Here the maximum zone-centre phonon frequency without LO shift of Al2Ga2InP5 (I-4m2) should come out at 459.57 cm⁻¹, within 2.00 cm⁻¹. The unknown is the biaxial strain in the (001) plane. We search for it with PBEsol runs in VASP 6.6.1. Only a fixed set of settings is allowed: -4.5, -3, -1.5 and 0 %.

At −3 %, the starting point, the value is 470.35 cm⁻¹. The result lies above the target, and one run gives no direction. So we also run at −4.5 %, which gives 482.41 cm⁻¹. A straight line through the last two runs reaches the target at about −1.7 %. The nearest setting available is −1.5 %. It gives 458.36 cm⁻¹. The target is met, so the search finishes.